At which biaxial strain in the (0001) plane does the density of Zn2SeS (P3m1) come to 4.65 g/cm³, within 0.01 g/cm³? I settle this with Stillinger-Weber calculations in LAMMPS. The protocol allows runs at -1, 0, +1 and +2 % and at no other settings.

Run 1 is at −1 %. It gives 4.75 g/cm³. The result so far is too high. Since stretching a crystal usually lowers its density, I move to 0 %, which gives 4.70 g/cm³.

A straight line through the last two runs reaches the target at about +1.0 %. The nearest available setting is +1 %, which gives 4.65 g/cm³. With this the target is met, and I close the search after three runs.